Among crystals of four elements, a crystal with the wanted formation energy

The task is to find, among 11 crystals of four elements, a crystal with a formation energy of -1.80 eV/atom within 0.08 eV/atom. We calculate one candidate after another with PBEsol, using VASP 6.6.1. We already know the mean atomic mass of all candidates, as the following table shows.

```
candidate,structure,mean atomic mass (u)
LaSc2BiO6,R32,53
Ba2NaReO6,Fm-3m,58
Mg2Zn3HgTe6,P3m1,101
Zr2HfTiSe8,R3m,87
SrZn2CO,P3m1,49
ZrPtPb3Se7,I4mm,122
LiSbTeO,R3m,68
Li12Mn4SO11,Amm2,18
LaTaGe2O8,I-4m2,49
KYCu2O4,Amm2,40
CsKMgSe2,P-4m2,71
```

Earlier results for crystals of four elements show that those with a higher mean atomic mass mostly have a higher formation energy. I use this to guide the choice.

We start with CsKMgSe2, whose formation energy comes out at -0.84 eV/atom.

This is above the target, so we pick a crystal with a lower mean atomic mass next: SrZn2CO, with a mean atomic mass of 49 u. It gives -0.48 eV/atom.

For SrZn2CO, the result departs from the target, which the rule of thumb does not predict. Other factors besides the mean atomic mass play a role, so we continue. Because the result is too high, we move to a lower mean atomic mass and choose Li12Mn4SO11 (18 u). Its result is -1.78 eV/atom.

The search stops here, after three runs, because this crystal meets the target closely enough.